This workflow searches for the biaxial strain in the (001) plane that brings the mean nearest-neighbour distance of GaAl3N4 (Cm) to 1.890 Å (tolerance 0.001 Å). Each run is a PBE+D3 calculation in CP2K. No intermediate settings are available, as runs are limited to -1, -0.5, 0, +0.5 and +1 %.

The first run, at 0 %, gives 1.900 Å.

Because stretching a crystal usually moves its atoms apart and the current value is too high, the workflow selects -1 % as the next setting. It returns 1.890 Å.

That is within the tolerance of the target value, and no further runs are needed.